# Determination of the strain along [0001] under uniaxial stress at which SrNbSbS6 (P312) reaches a specified transverse strain

This entry records the search for the strain along [0001] under uniaxial stress at which the transverse strain of SrNbSbS6 (P312) reaches −0.573 %, within 0.060 %. Each run is an LDA calculation performed in VASP 6.6.1. Calculations are available only at the following settings: -3, -1.5, +1.5 and +3 %.

A first calculation at +1.5 % returns −0.307 %.

So far the result is too high. It is known that a crystal that is stretched in one direction usually shrinks across it. The search therefore moves to +3 %, which yields −0.612 %.

This is close enough to the target of −0.573 % to satisfy the tolerance. The search therefore ends, having required two runs.

By interpolation between the results, the setting for exactly −0.573 % is estimated at about +2.81 %.